## Screening point defects in crystals that contain iridium for a target substitution energy

Here is how I searched 13 point defects in crystals that contain iridium for a substitution energy of 2.697 eV, within 0.100 eV. The runs used SevenNet-l3i5 in SevenNet 0.13.0, one candidate at a time. Earlier calculations give the distance to the site's neighbours for each candidate:

| candidate | crystal structure | defect | mean distance to neighbours (Å) |
|---|---|---|---|
| Al6Ni2IrRu3 | P4mm | Cu-doped, cell of 24 atoms | 2.61 |
| CrIr3 | Cu3Au type | Mo-doped, cell of 32 atoms | 2.74 |
| TiNbIr2O8 | Cmmm | N-doped, cell of 24 atoms | 2.02 |
| Co3IrSi3Ge | R3 | Ru-doped, cell of 32 atoms | 2.63 |
| VIr3 | Cu3Au type | Pt-doped, cell of 32 atoms | 2.73 |
| AuIrMo6 | Pm-3 | Li-doped, cell of 32 atoms | 2.79 |
| Al2CuIr | P6_3mc | Co-doped, cell of 32 atoms | 2.56 |
| AlCuIr | Pmmm | Ag-doped, cell of 24 atoms | 2.89 |
| Ba2IrO4 | I4/mmm | F-doped, cell of 35 atoms | 2.33 |
| SrCaIr3O8 | R3m | N-doped, cell of 26 atoms | 1.86 |
| IrRu | R-3m | Fe-doped, cell of 32 atoms | 2.69 |
| PtIrO4 | Cmmm | N-doped, cell of 24 atoms | 2.01 |
| Al2Ir | P4/mmm | Fe-doped, cell of 24 atoms | 2.65 |

The choice follows a trend seen for point defects in crystals that contain iridium: where the distance to the site's neighbours is larger, the substitution energy is mostly lower.

1. The first candidate was Fe-doped IrRu. Its substitution energy came out at 0.163 eV.
2. That falls short. A crystal with a smaller distance to the site's neighbours should help, so I ran N-doped TiNbIr2O8, whose distance to the site's neighbours is 2.02 Å. It gave 2.711 eV.

That matches 2.697 eV within the tolerance. This is the one. It took two runs.